## A search among crystals of three elements for a given minimum direct gap

Which of 17 crystals of three elements has a minimum direct gap of 1.6 eV, to within 0.2 eV? To answer this, candidates are calculated one after another with MS2, using VASP 6.6.1. The geometries were not relaxed in the present calculations. They had been relaxed earlier with PBE.

The mean atomic mass of each candidate is already known and is listed in the following table.

\begin{tabular}{lr}
\hline
candidate & mean atomic mass (u) \\
\hline
Zr3Si3N8 (Pm) & 33.57 \\
Pb4SeS3 (R-3m) & 125.49 \\
AlBiO3 (R3c) & 56.79 \\
K3Au3Sb2 (R-3m) & 118.97 \\
SrZrO3 (cubic perovskite) & 45.37 \\
YScO3 (Pnma) & 36.37 \\
SiGe3O8 (Immm) & 31.16 \\
GeSnO3 (Amm2) & 47.87 \\
Hg2As3I (C2/c) & 125.47 \\
NaTaO3 (Cmcm) & 50.39 \\
Ga2AsP (P2\_1/m) & 61.34 \\
Y2InN3 (Immm) & 55.78 \\
ScAlO3 (Pnma) & 23.99 \\
GeCO4 (F-43m) & 24.77 \\
TiGeO4 (Cmmm) & 30.75 \\
Cd4SeS3 (R3m) & 78.10 \\
TaNbO5 (Pmn2\_1) & 50.55 \\
\hline
\end{tabular}

The choice among the candidates draws on earlier results for crystals of three elements, in which those with a higher mean atomic mass mostly have a smaller minimum direct gap. The search started from GeSnO3, for which the calculated minimum direct gap is 2.5 eV. The result lies above the target. Accordingly, Ga2AsP was selected, whose mean atomic mass of 61.34 u is higher. Its calculation yielded 0.8 eV. A straight line through the last two results places the target at a mean atomic mass of about 55.00 u. Of the remaining candidates, Y2InN3 comes nearest, at 55.78 u, and it gave 1.7 eV. This crystal meets the requirement, and the search is accordingly closed.